Among 10 crystals of space group P3m1, the one with a band gap of 1.914 eV, within 0.090 eV, is sought. The band gap is calculated for one candidate at a time, with HSE06 in VASP. The crystal structures were relaxed beforehand with PBE. This is a different method.

The mean atomic mass is already known for each candidate. It is listed below.

| candidate | mean atomic mass (u) |
|---|---|
| Si3Sn2C5 | 38.2 |
| AlInBN3 | 32.4 |
| ScAlBN3 | 20.8 |
| SnPb2Se2S | 120.5 |
| Al2SbAs | 62.7 |
| ZnCd2S3 | 64.4 |
| Ga2SbAs | 84.0 |
| In2SbAs | 106.6 |
| Ga2InB3N6 | 30.9 |
| Al2GaAs3 | 58.1 |

The choice is guided by earlier results for crystals of space group P3m1. In these, a higher mean atomic mass mostly went with a smaller band gap.

First, Ga2SbAs is calculated. The result is 0.000 eV. Too low a value is found. Next comes ScAlBN3, whose mean atomic mass is lower, at 20.8 u. The result is 3.445 eV. The last two results are joined by a straight line. It meets the target near a mean atomic mass of 48.9 u. So Al2GaAs3 is taken, at 58.1 u, and gives 1.805 eV. This is too low. So a crystal with a lower mean atomic mass is taken next: Si3Sn2C5, with 38.2 u. It gives 1.845 eV. This is the crystal that was looked for, and the search ends.